# Finding the share of Zr replaced by Ta that gives Zr6NiGe2 (P-62m) a chosen density of states near the Fermi level

Using r2SCAN in GPAW 26.7.0, I searched for the share of Zr replaced by Ta at which Zr6NiGe2 (P-62m) has a density of states near the Fermi level of 0.997 states/eV per atom, with a tolerance of 0.030 states/eV per atom. The calculations were limited to the settings 0, 33.3, 50 and 83.3 %. Any answer therefore refers to one of these values rather than to a point in between.

At 33.3 %, the first calculation gives 0.671 states/eV per atom. As the value is too low and the right direction is not yet known, the next run was at 83.3 %. It gives 0.426 states/eV per atom. Going the other way, to 0 %, gives 1.014 states/eV per atom. This lies close enough to the target of 0.997 states/eV per atom, and the search was therefore stopped after three runs.